### A target longitudinal speed of sound among crystals of two elements

One candidate at a time, SevenNet-0 calculations in SevenNet give the longitudinal speed of sound of 12 crystals of two elements, until one reaches 4.3 km/s within 0.1 km/s. For all candidates, the mean atomic mass is known beforehand:

```
candidate,mean atomic mass (u)
BaZn (CsCl type),101.4
MoO3 (P4/nmm),36.0
FeSb3 (Im-3),105.3
Ga2O3 (R-3),37.5
GeO2 (P4_2/mnm),34.9
Co3Pd (P-6m2),70.8
Ta2Mo3 (I4/mmm),129.9
TiPd (P4/mmm),77.1
TaMo (CsCl type),138.4
ZrMn2 (cubic Laves),67.0
Ni3Pd (Pmmm),70.6
GeO2 (P3_221),34.9
```

Among crystals of two elements, a higher mean atomic mass mostly goes with a lower longitudinal speed of sound, according to earlier results. This guides the choice of candidates.

The search starts with MoO3, which gives 6.3 km/s.

To lower the result, the search moves to a higher mean atomic mass, choosing BaZn (101.4 u). Its result is 2.4 km/s.

The last two results define a straight line that meets the target at a mean atomic mass of about 69.5 u. The nearest remaining candidate, Ni3Pd at 70.6 u, yields 5.3 km/s.

From the last two results, a linear estimate puts the target at about 81.2 u in mean atomic mass. Among those left, TiPd is nearest at 77.1 u, and its result is 4.6 km/s.

The search ends without a match. Based on the results so far and the rule that guided the search, the wanted crystal should have a mean atomic mass between 77.1 u and 101.4 u, but none of the untried candidates falls in this range. The closest result came from TiPd, with 4.6 km/s.